Among 11 crystals that contain arsenic, the aim is to find one whose density is 4.3 g/cm³, within 0.2 g/cm³. Each candidate is calculated in turn with PBEsol using VASP. The table below gives the mean atomic mass of every candidate, which is known in advance.

```
candidate,structure,mean atomic mass (u)
Al3GaSb2As2,P3m1,68.00
Mo2As3P,Cm,74.61
WAs2,Pa-3,111.23
Al8InBSb4As6,Pm,63.90
Al4GaSb2AsP2,C2,55.80
Ga8As5P3,R3m,64.08
BaTaAsO2,P4/mmm,85.04
Ga5As4N,Imm2,66.23
TlAs,zinc blende,139.65
RbCd2AsSe,I-4m2,92.84
InPd2As,Pmn2_1,100.65
```

For crystals that contain arsenic, earlier results suggest that the density is mostly higher where the mean atomic mass is higher. The choice of candidates follows this trend.

First, BaTaAsO2 is calculated. Its density is 8.0 g/cm³.

To bring the value down, a crystal with a lower mean atomic mass is chosen: Al4GaSb2AsP2, at 55.80 u. It gives 3.8 g/cm³.

A straight line through the last two results puts the target at a mean atomic mass of about 59.28 u. Among the crystals left, Al8InBSb4As6 comes nearest, at 63.90 u, and gives 4.3 g/cm³.

Since the value is within the tolerance, this crystal is the answer, and no further crystals need to be checked.